Which of 11 crystals that contain antimony has a band gap of 1.026 eV, within 0.070 eV? Runs with HSE06 in PySCF 2.15.1 test one candidate at a time. The crystal structures were relaxed beforehand with PBEsol, a different method.

Known mean atomic mass of the candidates:

```
candidate    structure  mean atomic mass (u)
AlGa2Sb3          P3m1                    89
KZnSb         P6_3/mmc                    75
LiSbF6           Fm-3m                    30
ZnSnSb2          I-42d                   107
AlSbAsP           P3m1                    64
Al2In2Sb3As       Amm2                    90
K4AgAuSb2         C2/m                    88
BiSbTe2Se2          Cm                   124
GaInSb2           P3m1                   107
Al4SbAs3          P3m1                    57
B4SbAs3          P-43m                    49
```

For crystals that contain antimony, earlier results link mean atomic mass and band gap. A higher mean atomic mass mostly comes with a smaller band gap. The choice below follows this.

The search starts with ZnSnSb2. Result: 0.463 eV. Too low. So the next candidate has a lower mean atomic mass. This is AlGa2Sb3, at 89 u. Result: 0.891 eV. A linear estimate places the target near a mean atomic mass of 83 u. The next candidate is K4AgAuSb2 (88 u), the closest of those remaining, with a result of 1.399 eV. Search ended. Based on the results so far and the search rule, the wanted crystal should have a mean atomic mass between 88 u and 89 u. No untried candidate lies in this range. The closest result was that of AlGa2Sb3, with 0.891 eV.